The question here is the biaxial strain in the (0001) plane at which WMoN2 (P-3m1) attains a mean nearest-neighbour distance of 2.191 Å, within 0.001 Å, and it is answered by calculations with PBE in VASP 6.6.1. Runs could be performed at 0, +1, +2 and +3 % and at no other settings.

A first calculation at 0 % gives 2.185 Å. The value so far was too low. Since stretching a crystal usually moves its atoms apart, the next run moved to +2 %, which gave 2.198 Å. By a linear estimate from the last two runs, the target lies at about +0.9 %. At +1 %, the nearest setting available, the value is 2.191 Å. Since this is within the tolerance of the target value, the search was complete after three runs.